## Searching crystals of four elements for a target density of states near the Fermi level

The density of states near the Fermi level should be 0.32 states/eV per atom, within 0.02 states/eV per atom. Candidates: 14 crystals of four elements, calculated in turn with r2SCAN+rVV10 in VASP 6.6.1. Geometry relaxation was done separately, with rVV10. Known mean atomic mass of each candidate:

| candidate | structure | mean atomic mass (u) |
|---|---|---|
| Si3Ge2SnC2 | P3m1 | 46.5 |
| Si3SnPbC3 | P3m1 | 55.8 |
| ReWTe2S2 | P3m1 | 114.9 |
| ZrSi4Ge2C3 | P3m1 | 38.5 |
| SnPbTeSe2 | R3m | 122.3 |
| LiHgB2C2 | P-3m1 | 42.2 |
| NaHgB2C2 | P-3m1 | 44.9 |
| InHgB2C2 | P-3m1 | 60.2 |
| NbWTeSe3 | P3m1 | 106.9 |
| Si4Ge2PbC3 | P3m1 | 50.1 |
| Si3Ge2PbC2 | P3m1 | 57.6 |
| CdGe2SnO5 | P3m1 | 50.7 |
| WMoP2Cl2 | P-6m2 | 68.8 |
| NbReTeSe3 | P3m1 | 107.3 |

The choice of candidates follows a trend seen earlier for crystals of four elements. Those with a higher mean atomic mass mostly have a higher density of states near the Fermi level. The first candidate is Si4Ge2PbC3. Its density of states near the Fermi level comes out as 0.15 states/eV per atom. The result is too low. Moving to a higher mean atomic mass, InHgB2C2 at 60.2 u gives 0.31 states/eV per atom. This crystal matches the target within the tolerance, which ends the search after two runs.